Finding the strain along [0001] under uniaxial stress at which InAlSb2 (R3m) reaches a given band gap

For InAlSb2 (R3m), the strain along [0001] under uniaxial stress is sought at which the band gap comes to 0.36 eV within 0.01 eV. The runs use PBE in VASP 6.6.1. Calculations are available only at the following settings: -3, -2, -1 and 0 %.

At -1 %, the first run yields 0.25 eV.
A second run is needed to find the direction, since the value is too low. At 0 % it gives 0.18 eV.
By a linear estimate, the target lies at about -2.6 %. The next run uses the nearest available setting, -3 %, and gives 0.36 eV.
The target of 0.36 eV is thus met within the tolerance, and the search stops here.

The complete sequence of runs is summarised below.

```
strain (%)  band gap (eV)
-1                   0.25
0                    0.18
-3                   0.36
```